Which biaxial strain in the (10-10) plane gives AlN (wurtzite) the volume per atom we want

The question is at which biaxial strain in the (10-10) plane the volume per atom of AlN (wurtzite) reaches 10.841 Å³, within 0.020 Å³. I answered it with PBE calculations in GPAW. The runs are limited to 0, +1, +2 and +3 %.

At 0 %, the first result is 10.706 Å³. Right now the value is too low. Since stretching a crystal usually gives it more volume, I moved to +2 %. The value there is 11.007 Å³.

A straight line through the last two runs reaches the target at about +0.9 %. The nearest available setting is +1 %, which gives 10.855 Å³. That result meets the target within the tolerance. No further runs are needed.